# Searching over the share of As replaced by P for a chosen lattice parameter c of AlInBiAs (Pmm2)

At what share of As replaced by P does AlInBiAs (Pmm2) get a lattice parameter c of 6.237 Å, within 0.005 Å? Calculations with PBEsol in VASP answer that. As for the grid, it covers 0, 25, 50, 75 and 100 % and nothing in between, since no other settings could be run.

First try: 100 %, which gives 6.142 Å.
With the first run at the end of the range already too low, the search could only move one way. Running 75 % gave 6.163 Å.
Continuing in the same direction to 50 % gives 6.185 Å.
Since the change was in the right direction but too small, 25 % comes next, with 6.210 Å.
Still short of the target after a step the right way, so the run goes on to 0 %. It gives 6.235 Å.
That is within tolerance of the target, so the search stops here.